To find a crystal among 10 crystals of the NiAs type whose maximum zone-centre phonon frequency without LO shift is 128.45 cm⁻¹, within 4.00 cm⁻¹, we run CHGNet 0.3.0 calculations in the chgnet package for one candidate at a time.

We begin from the volume per atom of each candidate, known from earlier calculations and shown in the table below.

```
candidate,volume per atom (Å³)
CuSn,19.415
NbS,15.814
AuSn,24.014
PtBi,23.581
IrSn,20.006
CoSn,16.933
MnS,17.177
PbTe,35.558
NiS,13.294
PdBi,23.220
```

Since earlier results for crystals of the NiAs type show that a larger volume per atom mostly goes with a lower maximum zone-centre phonon frequency without LO shift, this trend serves as a guide in the search. A first calculation for PbTe yields a maximum zone-centre phonon frequency without LO shift of 86.98 cm⁻¹. The result is too low. Following the rule of thumb, we pick AuSn, which has a smaller volume per atom of 24.014 Å³, and obtain 87.19 cm⁻¹. That falls short, so a crystal with a smaller volume per atom is next. For CuSn, with a volume per atom of 19.415 Å³, we find 192.61 cm⁻¹. Joining the two most recent results by a straight line, the target should lie at a volume per atom of roughly 22.214 Å³. We therefore try PdBi (23.220 Å³) and obtain 121.49 cm⁻¹. Since the result is too low, we move to IrSn, whose volume per atom of 20.006 Å³ is smaller. Its result is 128.22 cm⁻¹. It matches the target of 128.45 cm⁻¹, and the search stops with this crystal.